The search covers 13 crystals that contain indium. The goal is a transverse speed of sound of 2.18 km/s, within 0.04 km/s. One by one, candidates get a PET-OMAD-S calculation in UPET. Earlier calculations supply one number per candidate: its mean nearest-neighbour distance. The table gives these numbers.

| candidate | structure | mean nearest-neighbour distance (Å) |
|---|---|---|
| Ga3InSb3As | P3m1 | 2.60 |
| Al2InSbP2 | P3m1 | 2.47 |
| ScTaIn2As2 | F222 | 2.79 |
| AlGaIn4Sb2P4 | Cm | 2.47 |
| Ga3InSb3P | R3m | 2.53 |
| In3AsPN | P3m1 | 2.38 |
| AlInCu2Se4 | I-4 | 2.42 |
| AlIn4As3P2 | Cm | 2.51 |
| GaIn4N5 | Imm2 | 2.08 |
| InPt5P | P4/mmm | 2.53 |
| AlGaIn2P4 | Cm | 2.41 |
| AgInTe2 | R-3m | 2.95 |
| Al2In3SbP4 | Cm | 2.46 |

For crystals that contain indium, earlier results point one way. When the mean nearest-neighbour distance is larger, the transverse speed of sound is mostly lower. That helps decide which candidate to try.

AgInTe2 comes first. It gives 1.64 km/s.

To bring the value up, we need a smaller mean nearest-neighbour distance. Ga3InSb3As has 2.60 Å and gives 2.03 km/s.

The result is below the target. We turn to a crystal with a smaller mean nearest-neighbour distance: Ga3InSb3P, at 2.53 Å. Its result is 2.17 km/s.

So the search has found its crystal. It took three runs.